Calculations with PBEsol in FLEUR were used to find the thickness of a film with (110) faces at which the density of states near the Fermi level of TiRu (CsCl type) is 0.722 states/eV per atom, within 0.007 states/eV per atom. Geometries come from an earlier relaxation with PBE. The setting can only take the values 6.5, 8.7, 10.9 and 13.1 Å.

First run, at 13.1 Å: 0.636 states/eV per atom. Result of the first run is too low, and it was taken at the outermost setting. The search therefore continues on the only side left, with 8.7 Å, giving 0.723 states/eV per atom. That is within the tolerance of the target, so the search stops here after two runs.